Sifting through crystals that contain cadmium in pursuit of a given band gap

We look for a crystal with a band gap of 2.83 eV, within 0.08 eV, among 15 crystals that contain cadmium, calculating one candidate after another with PBE0@PBE in GPAW 26.7.0. Before any of these values were calculated, the structures were relaxed using PBEsol. The table below gives the mean atomic mass, already known, for each of the candidates.

| candidate | mean atomic mass (u) |
|---|---|
| NaLiCdSiO4 (Pmm2) | 29 |
| Y2CdSe4 (P-6m2) | 87 |
| CdSnO3 (R-3) | 56 |
| ZnCdTeSe (R3m) | 96 |
| MgZnCdS3 (P3m1) | 50 |
| Mg3Cd3Se2S4 (Cm) | 58 |
| MgZn8CdO10 (P3m1) | 41 |
| Cd4Se3S (Pm) | 90 |
| Zn2CdTe3 (P6_3mc) | 104 |
| La2CdSnO6 (P2_1/c) | 60 |
| CdTe (P6_222) | 120 |
| CsCdN3O6 (R3) | 35 |
| CdS (rock salt) | 72 |
| ZnCd2S3 (P3m1) | 64 |
| Cd3TeSe2 (P3m1) | 104 |

Looking at earlier results for crystals that contain cadmium, a higher mean atomic mass generally comes with a smaller band gap. This trend, limited to crystals that contain cadmium, shapes the search.

For CdSnO3, the first crystal calculated, the band gap is 3.44 eV.

The last result is too high. Going to a higher mean atomic mass means ZnCd2S3, with 64 u, and its result is 2.97 eV.

That is too high, so the next candidate should have a higher mean atomic mass: CdS, with 72 u. It gives 1.81 eV.

Here the search runs out of candidates. The guiding rule and the figures gathered over three runs suggest that the crystal in question ought to have a mean atomic mass between 64 u and 72 u. None of the untried crystals falls within those bounds, however. The best result remains that of ZnCd2S3, at 2.97 eV.